Task: among 12 crystals of space group Pmmm, find one with a Debye temperature of 358.11 K, within 9.00 K. Each candidate is calculated in turn with PBE in the unnamed code.

Known values of the mean atomic mass for all candidates:

```
candidate	mean atomic mass (u)
Fe5Ni4Pt	71
TiVSi2	39
ZrVSi2	50
NbVSi2	50
TiNbSi2	49
Zn2NiCu	63
Ti2CdPb	104
NiPtW2	155
HfWSiC	101
BaSrHfTiO6	55
HfPdWSi	124
Sn3Pb3Te5S	137
```

Among crystals of space group Pmmm, earlier results link mean atomic mass and Debye temperature. A higher mean atomic mass mostly means a lower Debye temperature. We pick candidates on that basis.

BaSrHfTiO6 is calculated first. Its Debye temperature is 530.82 K. This is too high, so we need a higher mean atomic mass. Sn3Pb3Te5S has 137 u. Its result is 193.57 K. The last two results give a straight line. The target lies at a mean atomic mass of about 97 u. Of the candidates left, HfWSiC is closest (101 u). It gives 323.55 K. Too low. Next is Fe5Ni4Pt, whose mean atomic mass is lower (71 u). The result is 431.04 K. Result: no crystal found. The runs so far and the search rule place the mean atomic mass between 71 u and 101 u. No untried candidate lies in that range. The closest value came from HfWSiC, with 323.55 K.